A worked example: the effective hole mass of Ga3InSeS3 (P3m1) as a function of the share of In replaced by Al

Here we want to know what share of In replaced by Al brings the effective hole mass of Ga3InSeS3 (P3m1) to 0.357 mₑ, within a tolerance of 0.006 mₑ. Each step is a calculation with LDA using CP2K 2026.2. One detail to keep in mind is that the crystal structures were relaxed with PBE+D3(BJ) before these calculations were made. In this tutorial, the only settings we can run are 0, 33.3, 66.7 and 100 %.

Starting at 0 %, the result is 0.278 mₑ. At this point the search has one direction open: the first run used an end setting and its value was too low. So 66.7 % is next, and it gives 0.345 mₑ. Right direction, not far enough. So the next setting is 100 %, and the result is 0.373 mₑ. No setting gives a result within the tolerance. The two neighbours 66.7 % and 100 % have results on either side of the target of 0.357 mₑ, and 66.7 % is the closer of them with 0.345 mₑ. A straight line between the two results would meet the target at about 81 %.